### Setting the minimum direct gap of TiPdGe (half-Heusler) through the choice of pressure

The task is to find the pressure that puts the minimum direct gap of TiPdGe (half-Heusler) at 1.608 eV, with a tolerance of 0.006 eV. We calculate with LDA, using GPAW. The available settings are 0, 5, 10 and 20 GPa. There are no runs at any other setting.

We start at 5 GPa. That gives 1.578 eV. Too low, and one run alone gives no direction. At 20 GPa the result is 1.656 eV. Draw a straight line through the last two points: it hits the target near 10.8 GPa. We take 10 GPa, the closest setting, and get 1.609 eV. This lies within the tolerance of the target, and the search is done.